# Crystals of space group F-43m that contain palladium: locating a crystal with a chosen mean nearest-neighbour distance

Target: a mean nearest-neighbour distance of 2.480 Å, within 0.010 Å. Candidates: 10 crystals of space group F-43m that contain palladium. Method: PBEsol in VASP, one candidate per run. For each candidate, the known mean atomic mass is given below.

| candidate | mean atomic mass (u) |
|---|---|
| MgAgPdSn | 89.3 |
| Zn2AlPd | 66.0 |
| HfPd5 | 118.4 |
| FePd2Pt | 115.9 |
| TiPd5 | 96.7 |
| CsRbPdCl6 | 59.7 |
| CoNi2Pd | 70.7 |
| MnNiPdGe | 73.2 |
| ZrPd5 | 103.9 |
| Sc2InPd | 77.8 |

For crystals of space group F-43m that contain palladium, mean atomic mass and mean nearest-neighbour distance mostly rise together in earlier results. A higher mean atomic mass therefore suggests a larger mean nearest-neighbour distance.

First, ZrPd5: the mean nearest-neighbour distance is 2.706 Å. This is too high, so a crystal with a lower mean atomic mass is next: CoNi2Pd, with 70.7 u. It gives 2.478 Å. This is the crystal sought. In total, two runs were made.